Screening crystals of three elements for a chosen band gap

Target: a band gap of 2.1 eV (tolerance 0.2 eV) among 10 crystals of three elements. I run HSE06 in VASP 6.6.1 on one candidate after another. Before these calculations I had relaxed all crystal structures with PBE.

Known mean atomic mass of each candidate:

```
candidate,mean atomic mass (u)
Al2AsP (C2),40
TaNbTe8 (P422),129
YSc2N3 (P-3m1),37
Hg2SeS (P6_3mc),128
K3BrCl2 (P-6m2),45
Zr3GeO8 (Amm2),40
GeSb2Te4 (I-4m2),118
GeSnO4 (I-4m2),43
ZrSi2Ge3 (P3m1),61
YGa2N3 (P-3m1),45
```

Earlier results for crystals of three elements show that those with a higher mean atomic mass mostly have a smaller band gap. I use this to choose the next candidate.

First candidate: ZrSi2Ge3. Its band gap comes out as 0.6 eV.

That is below the target. I move to a lower mean atomic mass and take Al2AsP (40 u), which gives 2.1 eV.

It matches 2.1 eV within the tolerance, so this is the crystal I wanted.